It is asked which of 14 films with (110) faces has an electron affinity of 1.31 eV, within 0.10 eV. The electron affinity is calculated with rSCAN in VASP for one candidate at a time. The crystal structures had been relaxed beforehand with PBE. Earlier calculations provide the band gap for every candidate. These values are collected in the following table.

```
candidate      crystal structure                     film  band gap (eV)
Al3PN2(110)               Cmc2_1                   15.1 Å            2.8
PbS(110)               rock salt                    8.5 Å            1.7
Ba2Te3(110)               I4_1md                    9.4 Å            1.1
AlAs(110)                      –  10 Å, As at the surface            1.1
MgTe(110)            zinc blende                   11.5 Å            2.9
CsI(110)               CsCl type                   16.5 Å            3.9
TiSnS4(110)                 Imma                   10.2 Å            1.1
TaAlO4(110)               I4_1md                    9.2 Å            3.5
RbNaHI(110)                 P4mm                   12.3 Å            3.5
PbSe(110)              rock salt                   17.6 Å            1.1
C(110)                   diamond         16.4 Å, H-capped            2.4
InN(110)             zinc blende                   14.3 Å            0.4
In2Si2O7(110)               C2/m                   15.7 Å            2.7
Al5As3P2(110)                  –   10 Å, P at the surface            1.1
```

Among films with (110) faces, earlier results indicate that the electron affinity is mostly smaller where the band gap is larger. The candidates are selected with this in mind.

The search begins with AlAs(110), and its electron affinity is found to be 4.55 eV. The value is too high. The next candidate is therefore TaAlO4(110), whose band gap is larger, at 3.5 eV, and for which 4.92 eV is obtained. The result for TaAlO4(110) moved away from the target, contrary to the rule of thumb, so the band gap evidently does not account for everything. The search is continued. Since the value exceeds the target, a candidate with a larger band gap is chosen, namely CsI(110) (3.9 eV). The calculation yields 1.29 eV. The result lies within the tolerance of the target, so this is the crystal that was looked for, and the search is concluded after three runs.